The pressure at which the density of SrIrPb2O6 (Fm-3m) reaches 8.789 g/cm³, within 0.040 g/cm³, was sought by calculations at the CHGNet 0.3.0 level with the chgnet package. Calculations can be performed only at the following settings: 0, 3, 6, 9 and 12 GPa.

At 0 GPa, a value of 8.310 g/cm³ was obtained in the first run. A value that is too low has been obtained up to this point. Since pressure raises the density, the setting 3 GPa is selected next, and the result is 8.540 g/cm³.

The last two results, joined by a straight line, place the target at about 6.2 GPa. At 6 GPa, the nearest setting available, 8.808 g/cm³ was obtained. The target of 8.789 g/cm³ is thus met within the tolerance, and the search is ended after three runs.